Which of 10 crystals that contain aluminium has a minimum direct gap of 0.53 eV, to within 0.10 eV? To answer this, the minimum direct gap is calculated for one candidate at a time, with r2SCAN+SOC in VASP. The geometries were not relaxed with the method used here but beforehand with r2SCAN. As a guide, the table below shows the mean atomic mass of each candidate, known beforehand.

```
candidate,mean atomic mass (u)
AlB3P4 (Amm2),23
Al2SbP (R3m),52
LaYAl2O6 (P4/mmm),38
AlGaO3 (R3c),29
AlB3N4 (Amm2),14
TaAlPb2O6 (P4/mmm),72
Al3GaSbAs3 (R3m),62
TiMnAlPt (F-43m),81
LaLuAl2O6 (P4/mmm),46
AlCdSbS (R3m),73
```

Among crystals that contain aluminium, a higher mean atomic mass has mostly gone together with a smaller minimum direct gap in earlier results, and this is used to choose among the candidates.

We start with AlGaO3. Its minimum direct gap is 4.83 eV. Since the value exceeds the target, the next candidate should have a higher mean atomic mass. This is AlCdSbS, at 73 u, which yields 0.46 eV. That matches the target, 0.53 eV, and the search ends here.